Aim: find the biaxial strain in the (100) plane at which W2Mo2TeSe7 (Pm) has a minimum direct gap of 1.71 eV, within 0.01 eV, using HSE06@PBE in GPAW. Structures come from an earlier relaxation with rev-vdW-DF2. Settings are limited to -1.5, -0.75, 0, +0.75 and +1.5 %.

A first run at 0 % yields 1.65 eV.

Too low. One run gives no direction, so the second is at -1.5 %, giving 1.57 eV.

The last step moved away from the target, so the search turns to +1.5 %, on the other side. It gives 1.72 eV.

That is close enough to the target of 1.71 eV, and the search stops after three runs.

For reference, here are all runs described above, in the order they were made:

| strain (%) | minimum direct gap (eV) |
|---|---|
| 0 | 1.65 |
| -1.5 | 1.57 |
| 1.5 | 1.72 |